Identification of a crystal with the required density among crystals of space group P-6m2 that contain ruthenium

Which of 12 crystals of space group P-6m2 that contain ruthenium has a density of 17.1 g/cm³, within 0.2 g/cm³? Candidates are calculated one after another with PBE in VASP 6.6.1. The candidates are listed with their known mean atomic mass.

| candidate | mean atomic mass (u) |
|---|---|
| Ni2CuRu | 70.5 |
| PtRu5 | 116.7 |
| CoNiRu2 | 79.9 |
| Al5CuRu | 42.8 |
| CrRu3N4 | 51.4 |
| CoRu2Mo | 89.3 |
| LaDyRu6BC3 | 79.6 |
| IrRu | 146.6 |
| Ru3Mo | 99.8 |
| TaRuN2 | 77.5 |
| Co3Cu5Ru2 | 69.7 |
| Ru4SiGe | 84.2 |

The choice is guided by a trend seen in earlier results for crystals of space group P-6m2 that contain ruthenium: the mean atomic mass and the density mostly rise together.

First, LaDyRu6BC3 is calculated. Its density is 10.2 g/cm³. Since the value is too low, PtRu5 is calculated next for its higher mean atomic mass of 116.7 u. The result is 13.8 g/cm³. Too low. A higher mean atomic mass is chosen next, that of IrRu (146.6 u), which yields 17.2 g/cm³. The search among the crystals ends here, since this one fulfils the condition.